## Selection of a crystal by density from crystals that contain antimony

Which of 11 crystals that contain antimony has a density of 5.23 g/cm³, within 0.10 g/cm³? We calculated the density with PBE in VASP 6.6.1, one candidate at a time. The following table gives the known mean atomic mass of each candidate.

| candidate | structure | mean atomic mass (u) |
|---|---|---|
| Sb5C2 | P2/m | 90.40 |
| PdSb | NiAs type | 114.09 |
| SbS | P4/mmm | 76.91 |
| InReSb2Te | P-4m2 | 134.43 |
| Ga3SbAs2 | Imm2 | 80.13 |
| SbBr | CsCl type | 100.83 |
| Sb3As | P4/mmm | 110.05 |
| In3Sb2As | I4mm | 110.48 |
| Nb2Sb3F | P6/mmm | 95.02 |
| NiSbO4 | F-43m | 40.74 |
| GaSb5 | P6/mmm | 113.09 |

For crystals that contain antimony, earlier results indicate that the density is mostly higher where the mean atomic mass is higher. The search made use of this relation. We began with Sb5C2, for which the density is 6.24 g/cm³. Since the result is too high, Ga3SbAs2, whose mean atomic mass is lower at 80.13 u, was calculated next, giving 5.17 g/cm³. With the tolerance met, this crystal is identified as the one sought.